Screening of crystals of space group Pm-3m for a specified minimum direct gap

Using G0W0@PBE in ABINIT 10.8.3, we calculated the minimum direct gap for one candidate at a time in order to find which of 9 crystals of space group Pm-3m reaches 6.6 eV within 0.3 eV. Structural relaxation had been performed separately, using PBEsol, before the properties were calculated. For each candidate the mean atomic mass is already available, and the values are listed below.

```
candidate	mean atomic mass (u)
Li3ClO	14
Sr3SbN	80
Ca3BiN	69
Li3OF	11
Ca3SbAs	63
Ca3PN	33
Sr3SbAs	92
Ca3SbN	51
Li3BrO	23
```

In previous work on crystals of space group Pm-3m, crystals with a higher mean atomic mass were found for the most part to have a smaller minimum direct gap. This observation informed the order in which candidates were examined.

We began with Sr3SbN, for which the minimum direct gap was calculated to be 0.3 eV. Since the value was too low, Li3BrO was calculated next, its mean atomic mass of 23 u being lower. The result was 6.4 eV. This crystal thus satisfies the target of 6.6 eV and concludes the search.